The density of states near the Fermi level of HfNiSiGe (Pmn2_1) as a function of biaxial strain in the (010) plane

For HfNiSiGe (Pmn2_1), we need the biaxial strain in the (010) plane at which its density of states near the Fermi level comes to 0.290 states/eV per atom within 0.006 states/eV per atom. We find it with AM05 runs in SIESTA. The structures had been relaxed beforehand with PBEsol. Only the settings -2.4, -1.2, 0, +1.2 and +2.4 % are available for runs.

The first run, at 0 %, gives 0.315 states/eV per atom. That is too high, and one run does not show which way to go, so a second run follows at +1.2 %. It gives 0.342 states/eV per atom. Drawing a straight line through the last two points puts the target near -1.1 %. We run the closest available setting, -1.2 %, and get 0.286 states/eV per atom. Since this falls within the tolerance, no further run is needed.